## Share of As replaced by P as a route to a target volume per atom in BePbAs2 (R3m)

For BePbAs2 (R3m), the aim is a volume per atom of 21.18 Å³, within 0.10 Å³, and the share of As replaced by P needed for it is sought through calculations with r2SCAN in the unnamed plane-wave code. Runs could be performed at 0, 25, 50, 75 and 100 % and at no other settings.

At 25 %, the first run yields 23.03 Å³. With the result too high and no direction yet known, a second run is made at 50 %, giving 22.44 Å³. Going further in the same direction, a run at 75 % gives 21.82 Å³. Although the last step moved in the right direction, it fell short, and a run further on at 100 % gives 21.21 Å³. That result is within the tolerance, and no further runs were needed.